The lattice thermal conductivity at 300 K of 11 crystals that contain arsenic is calculated one candidate at a time, with PET-OMAD-S in UPET, until one comes within 2.0 W/(m K) of 45.0 W/(m K).

Earlier calculations give the following values of transverse speed of sound for the candidates.

| candidate | transverse speed of sound (km/s) |
|---|---|
| AlIn3As4 (P3m1) | 2.25 |
| AlGaBiAs (P3m1) | 1.97 |
| AlIn4As5 (R3m) | 2.22 |
| In2AsP (I-42d) | 2.34 |
| AlTlAsP (R3m) | 2.28 |
| Ga2In5As7 (R3m) | 2.19 |
| Al2InAs3 (Imm2) | 2.63 |
| FeAs2 (Pnnm) | 3.47 |
| In2BiAs (I-42d) | 1.66 |
| AlB3As4 (P-43m) | 3.89 |
| Al2In2SbAs3 (Amm2) | 2.35 |

Among crystals that contain arsenic, earlier calculations indicate that those with a higher transverse speed of sound generally also have a higher lattice thermal conductivity at 300 K, and the selection was made on this basis. The search begins with AlIn3As4, which gives 12.6 W/(m K). Since the result is too low, FeAs2 is chosen next for its higher transverse speed of sound of 3.47 km/s. Its calculated value is 32.8 W/(m K). This result is too low, so a crystal with a higher transverse speed of sound is taken next: AlB3As4, with 3.89 km/s. It gives 87.4 W/(m K). Within the set of candidates, the search produced no match. According to the results and the rule governing the search, a transverse speed of sound between 3.47 km/s and 3.89 km/s would be required. No untried candidate has a value in this interval. The result closest to it was 32.8 W/(m K), for FeAs2.